### The band gap of YAl2Ga4InN8 (Pm) as a function of strain along [100] under uniaxial stress

At which strain along [100] under uniaxial stress does the band gap of YAl2Ga4InN8 (Pm) come to 3.25 eV, within 0.01 eV? We answer this with PBE0@PBE calculations in GPAW 26.7.0. Structural relaxation had been carried out with PBEsol before the present calculations. Calculations are available only at -2.4, -1.2, 0, +1.2 and +2.4 %.

The calculation at -1.2 %, the starting point, gives 3.32 eV. Since the result exceeds the target and the direction of change is not yet known, a second run follows at -2.4 %, yielding 3.35 eV. From the last two runs, a linear estimate puts the target at about +1.6 %. The closest available setting is +1.2 %, which gives 3.25 eV. The result meets the target of 3.25 eV within the tolerance, ending the search after three runs.